## Selection of crystals of four elements with a given elastic constant C12

Using SevenNet-0+D3(BJ) in SevenNet, the elastic constant C12 of 10 crystals of four elements is calculated one candidate at a time until one lies within 4.0 GPa of 36.6 GPa.

The mean nearest-neighbour distance of each candidate, known from earlier calculations, is listed below.

```
candidate    structure  mean nearest-neighbour distance (Å)
Mg2TiSiO6           R3                                1.861
ZrCuTeO6        P4_2nm                                1.984
Y4HfSi3O14        R-3m                                1.918
NaBiAsBr           R3m                                2.803
BiSbTeSe2          R3m                                2.899
NaLiBi2O6          R32                                2.077
MgSc4ZnO8        F-43m                                2.053
Na2TaNbO6           R3                                2.019
AlGa3In2Sb6       P3m1                                2.689
Ga2InBiO6        P-3m1                                2.029
```

Among crystals of four elements, a larger mean nearest-neighbour distance has mostly gone with a lower elastic constant C12 in earlier results, and the search uses this as a guide. The search begins with Y4HfSi3O14. Its elastic constant C12 is 147.4 GPa. This lies above the target. With its larger mean nearest-neighbour distance of 2.803 Å, NaBiAsBr is calculated next and gives 20.9 GPa. A linear estimate from the last two results places the target near a mean nearest-neighbour distance of 2.693 Å. The closest remaining candidate is AlGa3In2Sb6, at 2.689 Å, with 36.9 GPa. This crystal meets the target of 36.6 GPa within the tolerance, and the search stops.